# Target lattice parameter a for Cs5Sr2Sb3 (I4/mmm) and the share of Sb replaced by Bi that gets there

We want the share of Sb replaced by Bi that brings the lattice parameter a of Cs5Sr2Sb3 (I4/mmm) to 5.90 Å, give or take 0.01 Å. Calculations with PET-OMat-S+D3(BJ), run in UPET, are used to find it. Runs can only be done at 0, 33.3, 66.7 and 100 %. Nothing in between is available.

At 100 % the calculation returns 6.00 Å. Value too high on the first run, at the limit of the range. With only one side left to try, 33.3 % is the obvious next step. It returns 5.93 Å. A straight line through the last two runs reaches the target at about 5 %. The nearest setting available is 0 %, which gives 5.90 Å. That is within the tolerance of the target, so the search stops here after three runs.

The runs above are tabulated here in the sequence they were done.

<table>
<tr><th>share replaced (%)</th><th>a (Å)</th></tr>
<tr><td>100</td><td>6.00</td></tr>
<tr><td>33.3</td><td>5.93</td></tr>
<tr><td>0</td><td>5.90</td></tr>
</table>